Runs with PET-MAD-S 1.6 in UPET search for the biaxial strain in the (0001) plane that brings the in-plane stress of Y3Sc2InN6 (P3m1) to 3.428 GPa, within 0.400 GPa. The available settings are -1, -0.5, +0.5 and +1 %, and nothing in between can be run.

The first run, at +0.5 %, gives 1.870 GPa. So far the result is too low, and more stretching needs more tensile stress. That points to +1 %, which gives 3.674 GPa. That is within the tolerance of the target, so the search ends. Interpolation between the runs puts exactly 3.428 GPa at roughly +0.932 %.